## Matching a wanted minimum optical phonon frequency within crystals of space group R3m that contain selenium

Out of 16 crystals of space group R3m that contain selenium, we want the one with a minimum optical phonon frequency of 31.1 cm⁻¹, within 2.0 cm⁻¹. Candidates are calculated in turn with PBEsol, using the unnamed code.

Here is the mean atomic mass of every candidate, which we know beforehand.

| candidate | mean atomic mass (u) |
|---|---|
| Zn5TeSeS3 | 63.0 |
| ZnAlPSe | 50.6 |
| ZnCd4Te3Se2 | 105.6 |
| Cd5Te2SeS2 | 96.0 |
| Zn5Te2Se3 | 81.9 |
| Mn2TeSe | 79.1 |
| Mg2Zn2TeSe3 | 68.0 |
| Zn5Cd2Se7 | 78.9 |
| ZnPb3Te2Se2 | 137.5 |
| Cd5Se2S3 | 81.6 |
| Zn4Se3S | 66.3 |
| Hg5Te4Se | 159.2 |
| CuGeAsSe | 72.5 |
| ZnBe3SeS3 | 33.4 |
| Hg5TeSeS3 | 130.6 |
| SnPb3Te2Se2 | 144.2 |

Among crystals of space group R3m that contain selenium, a higher mean atomic mass has mostly gone with a lower minimum optical phonon frequency in earlier results. That guides which candidate we try.

We start with ZnAlPSe: 76.1 cm⁻¹. Too high, which points to a higher mean atomic mass. ZnPb3Te2Se2, at 137.5 u, gives 11.6 cm⁻¹. A straight line through the last two results puts the target at a mean atomic mass of about 111.2 u. The nearest remaining candidate is ZnCd4Te3Se2, at 105.6 u, and it gives 21.9 cm⁻¹. Drawing a line through the last two points, the target sits near a mean atomic mass of 77.1 u. Zn5Cd2Se7 comes closest with 78.9 u and gives 23.4 cm⁻¹. Below the target, so a lower mean atomic mass is next: Zn5TeSeS3 with 63.0 u. Result: 34.9 cm⁻¹. A linear estimate through the last two points suggests a mean atomic mass near 68.3 u. Mg2Zn2TeSe3, with 68.0 u, is the nearest candidate left, and it gives 31.8 cm⁻¹. That is close enough to 31.1 cm⁻¹. This crystal is the answer, and the search took six runs.